Our task is to find, among 11 crystals of space group P1, a crystal whose band gap equals 1.803 eV within 0.200 eV. Calculations with HSE06 in VASP are carried out for one candidate at a time. It should be mentioned that the crystal structures had been relaxed with r2SCAN before these values were calculated.

We have at our disposal the mean atomic mass of each candidate, listed in the table below.

```
candidate      mean atomic mass (u)
ScTa2AlO8                     46.82
La3Y3TaNbO14                  53.70
ZnAg2GeTe2Se2                 95.86
V4AlGaBi2O16                  40.60
ZnCu2GeTeSe3                  78.70
Al2GaSbAsP                    58.56
ZnAu2GeTe2Se2                118.14
HfTi3Se8                      79.49
ZnCu2GeTe2Se2                 84.78
AlIn3As2P2                    72.90
AlAgSiTeSe3                   75.35
```

Among crystals of space group P1, a higher mean atomic mass has mostly gone together with a smaller band gap in earlier results. We use this tendency to choose among the candidates. Starting with HfTi3Se8, we obtain 0.637 eV. Too low a value calls for a lower mean atomic mass. The next candidate is La3Y3TaNbO14, at 53.70 u, and it yields 4.679 eV. Joining the last two results by a straight line, we expect the target at a mean atomic mass of roughly 72.05 u. Among the candidates left, AlIn3As2P2 (72.90 u) is nearest, and its result is 1.471 eV. The value lies below the target, which points to a crystal with a lower mean atomic mass. For Al2GaSbAsP, with 58.56 u, the result is 1.803 eV. This crystal is therefore the one sought, and the search ends here.